Finding the pressure that gives ZnS (zinc blende) a set volume per atom

Find, with PBEsol in Quantum ESPRESSO, the pressure that gives ZnS (zinc blende) a volume per atom of 19.2 Å³ within 0.1 Å³. Runs can be made at 0, 2.5, 5, 7.5 and 10 GPa only.

Start at 5 GPa, which gives 18.1 Å³.

Because pressure lowers the volume per atom, a value that is too low calls for 0 GPa. Result: 19.2 Å³. This lies within the tolerance. Done after two runs.